The biaxial strain in the (001) plane that brings MgAg3 (Cu3Au type) to a chosen Fermi velocity

The goal is to find the biaxial strain in the (001) plane at which the Fermi velocity of MgAg3 (Cu3Au type) comes to 12.907 ×10⁵ m/s, give or take 0.040 ×10⁵ m/s. The tool for this is r2SCAN, run in the unnamed plane-wave code. Runs were possible at a fixed set of values, namely -2.4, -1.6, -0.8 and 0 %.

A first run at 0 % returns 13.475 ×10⁵ m/s.

The first result, from an end of the range, was too high. All remaining settings lie on one side of it. The next choice is −0.8 %. That run returns 13.256 ×10⁵ m/s.

A linear estimate from the last two runs puts the target near −2.07 %. We run at −2.4 %, the nearest setting. The result is 12.705 ×10⁵ m/s.

The last two runs define a straight line. It hits the target at roughly −1.81 %. At −1.6 %, the nearest setting, the value is 12.932 ×10⁵ m/s.

It lies within the tolerance of the target. No further run is needed.